For AlP (zinc blende), the strain along [110] under uniaxial stress is varied until the lattice thermal conductivity at 300 K equals 87.07 W/(m K) within 0.10 W/(m K). Each run uses PBEsol in ABINIT 10.8.3. Only the settings -1, 0, +1 and +2 % are accessible to the calculations.

A first calculation at 0 % gives 86.55 W/(m K). The value is too low. With a single run the direction is unknown, so a second run follows at +2 %, giving 84.66 W/(m K). Fitting a straight line to the last two results puts the target near -0.6 %. The run is made at -1 %, the nearest available setting, and gives 87.13 W/(m K). The value is within the tolerance. The search ends.